Here the question is which of 9 crystals of three elements has a volume per atom of 49.96 Å³, within 0.70 Å³. To answer it, I calculate the volume per atom with RPBE+D3 in VASP, one crystal at a time. The table below gives the mean atomic mass of each candidate, which is known in advance.

```
candidate,structure,mean atomic mass (u)
BiClO,P4/nmm,86.8
CeRh3B2,P6/mmm,78.4
BaTiO3,P4mm,46.6
ZrBrN,Pmmn,61.7
KFeF3,cubic perovskite,30.4
BPO4,I-4,17.6
LiAlH4,P4/mmm,6.3
CsSnI3,cubic perovskite,126.5
Sr3SnO,Pm-3m,79.5
```

Earlier results on crystals of three elements link a higher mean atomic mass to a larger volume per atom in most cases, and I rely on that when picking candidates.

The first candidate is ZrBrN. Its volume per atom comes out as 22.05 Å³. To bring the value up, I go to a crystal with a higher mean atomic mass: CsSnI3 (126.5 u). It gives 49.53 Å³. This candidate is the one I wanted, found after two runs.